Take AlInAs2 (R3m). Which biaxial strain in the (0001) plane gives it an elastic constant C11 of 101.5 GPa, to within 0.8 GPa? We'll find out by running PBEsol in Quantum ESPRESSO. Runs are possible at -1, 0, +1 and +2 %. That's the full list.

At 0 %, the result is 112.0 GPa. That's our starting point.

That's too high. One run doesn't tell us which way to go. So we try +2 % next. It gives 101.3 GPa.

Close enough to 101.5 GPa. We can stop.